For GaP (wurtzite), the biaxial strain in the (10-10) plane is sought at which the in-plane stress equals -0.9 GPa within a tolerance of 0.2 GPa. The in-plane stress is calculated with CHGNet 0.3.0 using the chgnet package. Calculations are available only at -2, -1, +1 and +2 %.

The search begins at +1 %, where the result is 0.9 GPa.

The value obtained so far is too high. Since more stretching needs more tensile stress, the next setting is -2 %, which gives -1.6 GPa.

A straight line through the last two runs reaches the target at about -1.2 %. The nearest available setting lies at -1 %, where the result is -0.9 GPa.

This lies within the tolerance, and no further runs are required.

A complete list of the runs, in the order in which they were made, is given in the table below.

```
strain (%)  in-plane stress (GPa)
1                             0.9
-2                           -1.6
-1                           -0.9
```